# Setting the band gap of Al3Ga2As2P3 (Cm) by biaxial strain in the (100) plane

This memo records a search for the biaxial strain in the (100) plane at which Al3Ga2As2P3 (Cm) has a band gap of 1.368 eV, within 0.030 eV, using PBE in VASP. The set of permitted settings is -4.5, -3, -1.5 and 0 %. Runs outside this set are not possible.

At 0 %, the first result is 1.460 eV. Result of the first run, made at an extreme setting: too high. This leaves settings on one side only. -3 % is run next and gives 1.113 eV. A straight line through the last two runs reaches the target at about -0.8 %. The nearest available setting is -1.5 %, which gives 1.313 eV. The results for the adjacent settings -1.5 % and 0 % enclose 1.368 eV, yet each lies outside the tolerance. The closest result belongs to -1.5 % and amounts to 1.313 eV. Joining the two results by a straight line gives an estimate of about -0.9 % for the target.